Share of N replaced by P and the lattice parameter a of BN (wurtzite)

Task: find the share of N replaced by P at which BN (wurtzite) has a lattice parameter a of 2.88 Å (tolerance 0.03 Å). Method: PBEsol, in the unnamed plane-wave code. Only the settings 0, 16.7, 50, 83.3 and 100 % are available for calculation.

First result, at 83.3 %, is 3.08 Å. The value is too high. One run does not give the direction, so a second run follows at 16.7 %: 2.66 Å. The last two runs, joined by a straight line, put the target near 52 %. Run at 50 %, the closest available: 2.88 Å. The result lies within the tolerance around the target 2.88 Å. The search stops after three runs.